### A survey of crystals with the Heusler structure that contain copper for a chosen minimum optical phonon frequency

We seek, among 9 crystals with the Heusler structure that contain copper, a crystal whose minimum optical phonon frequency equals 151.9 cm⁻¹ to within 2.0 cm⁻¹, calculating the minimum optical phonon frequency of each candidate in turn with VASP using PBEsol. Previous calculations have established the mean nearest-neighbour distance for each candidate, and the table that follows gathers these results.

```
candidate  mean nearest-neighbour distance (Å)
YInCu2                                   2.832
TiGaCu2                                  2.572
TiNi2Cu                                  2.481
TaGaCu2                                  2.609
LuInCu2                                  2.795
MgCu2Ge                                  2.629
TiInCu2                                  2.670
TiCu2Pt                                  2.581
ZrAlCu2                                  2.674
```

For crystals with the Heusler structure that contain copper, earlier results show that the mean nearest-neighbour distance and the minimum optical phonon frequency mostly move in opposite directions, with a larger mean nearest-neighbour distance usually coinciding with a lower minimum optical phonon frequency, and the search made use of this.

The search starts with MgCu2Ge, for which the calculation gives 99.3 cm⁻¹.

Because the last value is too low, TiNi2Cu is chosen next for its smaller mean nearest-neighbour distance of 2.481 Å, yielding 169.8 cm⁻¹.

Too high a result leads next to TiGaCu2, whose mean nearest-neighbour distance of 2.572 Å is larger, and the calculation gives 151.2 cm⁻¹.

As this result meets the target within the tolerance, this crystal is the one being looked for, and the search was complete after three runs.